The 10 candidates are films with (100) faces, and the aim is an ionisation energy of 7.69 eV within 0.10 eV. Calculations use PBEsol in VASP 6.6.1, one candidate per run. The crystal structures had been relaxed with a different method, PBE, before these calculations.

Known band gap of the candidates, from previous calculations:

| candidate | crystal structure | film | band gap (eV) |
|---|---|---|---|
| HfTiO4(100) | Pmn2_1 | 7.8 Å | 3.84 |
| KLaTi2O6(100) | I-42m | 11.1 Å | 2.32 |
| AlGaO3(100) | C2/m | 20.9 Å | 2.67 |
| HfO2(100) | P4_2/mnm | 4.9 Å | 4.17 |
| SiO2(100) | Pna2_1 | 10.3 Å | 2.25 |
| Mg2Ti3O8(100) | C2/m | 9.7 Å | 3.05 |
| SnPb4SeS4(100) | I4mm | 8.5 Å | 1.18 |
| Zn3Te2S(100) | I-4m2 | 4.2 Å | 1.75 |
| GaInTeSe(100) | C2 | 12.7 Å | 0.76 |
| RbCuTe(100) | P4/nmm | 7.1 Å | 0.91 |

Among films with (100) faces, a larger band gap has mostly gone with a higher ionisation energy in earlier results. The choice is guided by this.

First candidate: Mg2Ti3O8(100). Result: 6.15 eV. The result is too low, so a crystal with a larger band gap is taken next: HfO2(100), with 4.17 eV. It gives 7.71 eV. This crystal matches the target, so the search is stopped. Total: two runs.